We want the biaxial strain in the (001) plane at which NiS (rock salt) has a Fermi velocity of 6.902 ×10⁵ m/s, give or take 0.010 ×10⁵ m/s. I used PBEsol in VASP to find it. Any run would have to use one of -1, -0.5, 0, +0.5 and +1 %.

The first run, at 0 %, gives 6.968 ×10⁵ m/s.

The value is above the target. With a single run the direction is unclear, so I tried −0.5 %. That gives 7.027 ×10⁵ m/s.

A linear estimate through the last two runs points to about +0.56 %. +0.5 % is the nearest setting available, and it gives 6.906 ×10⁵ m/s.

That result meets the target within the tolerance. No further runs are needed.